This workflow searches 16 crystals that contain selenium for a maximum zone-centre phonon frequency without LO shift of 186.72 cm⁻¹, accepting results within 20.00 cm⁻¹. Each candidate is calculated in turn with SevenNet-l3i5 in SevenNet.

Each candidate's mean atomic mass has already been determined and is shown in the following table.

| candidate | structure | mean atomic mass (u) |
|---|---|---|
| RuSe2 | Pa-3 | 86.34 |
| Cd3PbTe2Se2 | Pm | 119.70 |
| TaNbSe5 | P2/m | 95.53 |
| CaSeO4 | F-43m | 30.51 |
| SnPbTeSe | R3m | 133.12 |
| Zn4Te2SeS | P4/mmm | 78.47 |
| Ca5Se4O | I4/mmm | 53.23 |
| Mo4SeS7 | R3m | 57.27 |
| Cd2SeS | P3m1 | 83.96 |
| Sr2PtSeO6 | C2/m | 54.53 |
| ZnCdSe2 | R3m | 83.93 |
| HfGeSe4 | I4_1/a | 94.50 |
| GeSb2Se4 | I-4m2 | 90.29 |
| PtMoSe4 | Cmmm | 101.15 |
| Ge6Se5S | P2/m | 71.89 |
| Mg3Zn2Se2S3 | R3m | 45.78 |

For crystals that contain selenium, earlier calculations indicate that a lower maximum zone-centre phonon frequency without LO shift mostly accompanies a higher mean atomic mass. The candidates are ranked accordingly.

1. The search starts with Ge6Se5S. Its maximum zone-centre phonon frequency without LO shift comes out at 219.32 cm⁻¹.
2. Too high. The next choice is Zn4Te2SeS, whose mean atomic mass of 78.47 u is higher, and it yields 179.17 cm⁻¹.

As this falls within the tolerance, the search ends with this crystal after two runs.